The aim here is to find the biaxial strain in the (0001) plane at which ZrSiC2 (P6_3mc) attains a strain normal to the plane of 1.2 %, to within 0.1 %. The answer comes from calculations with PET-OMAD-S+D3(BJ), run in UPET. Calculations are available only at the following settings: -2.4, -1.2, +1.2 and +2.4 %.

Starting at -1.2 % gives a value of 0.9 %.

It is well established that a crystal that is stretched in a plane usually gets thinner across it. As the current result was too low, the setting -2.4 % was the sensible next choice, and it returned 1.6 %.

Between the neighbouring settings -2.4 % and -1.2 %, the results straddle 1.2 %, and neither is close enough to count as a success. Of the two, -1.2 % comes nearer, giving 0.9 %. A linear estimate places the target at roughly -1.7 %.